We search 12 crystals of space group P3m1 for a Debye temperature of 392.91 K within 10.00 K, running MACE-MPA-0 in MACE 0.3.16 for one candidate after another. The volume per atom of each candidate is known from earlier calculations:

| candidate | volume per atom (Å³) |
|---|---|
| TaNb3Cr8 | 14.08 |
| In5Cu6Ag | 18.46 |
| Be2Cd4Se3S3 | 23.80 |
| YCuTeO | 21.43 |
| CoNiPtSi6 | 14.24 |
| Al2CuPt2 | 16.06 |
| ZrHfCN | 12.44 |
| CdHgTeSe | 33.62 |
| Co2Ir | 12.40 |
| In2AsP | 28.08 |
| Al4B4Sb5As3 | 21.74 |
| Ge3Sn2C | 22.68 |

Earlier results for crystals of space group P3m1 show that those with a larger volume per atom mostly have a lower Debye temperature. This guides the choice of the next candidate.

For ZrHfCN, the first candidate, the calculated Debye temperature is 526.81 K.

Since the value is too high, we choose In5Cu6Ag, whose volume per atom is larger at 18.46 Å³. The result is 102.54 K.

A straight line through the two latest results suggests a volume per atom of about 14.34 Å³. The next run is for CoNiPtSi6, at 14.24 Å³, and gives 345.21 K.

From a linear estimate, the target lies at a volume per atom of about 13.41 Å³. Among the candidates left, TaNb3Cr8 is closest with 14.08 Å³, giving 387.31 K.

This crystal meets the target of 392.91 K within tolerance, so the search stops.